**Data on SnSiO4 (Pmmm): lattice parameter b versus pressure**

The search described below seeks the pressure at which SnSiO4 (Pmmm) has a lattice parameter b of 6.364 Å, within 0.009 Å, with every run done with PET-OMAD-S in UPET 0.3.1. Runs are available at 0, 5, 10 and 20 GPa and at no other settings, which means the setting in question can only be one of these.

The first run, at 20 GPa, gives 6.182 Å.

It is known that pressure usually shortens the lattice parameters. With the current value too low, this pointed the search toward 10 GPa, and the run there gave 6.262 Å.

From a straight line through the last two runs, the target should be reached at about -2.8 GPa. The next run is therefore made at 0 GPa, the nearest setting available, and gives 6.362 Å.

That is close enough to 6.364 Å to fall within the tolerance, and no further runs were needed.